This entry finds the biaxial strain in the (001) plane at which the density of HfRh3 (Cu3Au type) reaches 14.024 g/cm³, within 0.020 g/cm³. Calculations with PBEsol in the unnamed plane-wave code supply each value. Only the settings -3.6, -2.4, -1.2 and 0 % are available for this search.

Starting at 0 %, the calculation gives 13.697 g/cm³.

The value so far is too low. Since stretching a crystal usually lowers its density, the search moves to −1.2 %, which gives 13.860 g/cm³.

By a linear estimate from the last two runs, the target lies at about −2.4 %. At the nearest setting, −2.4 %, the result is 14.023 g/cm³.

This lies within the tolerance, so the search stops here.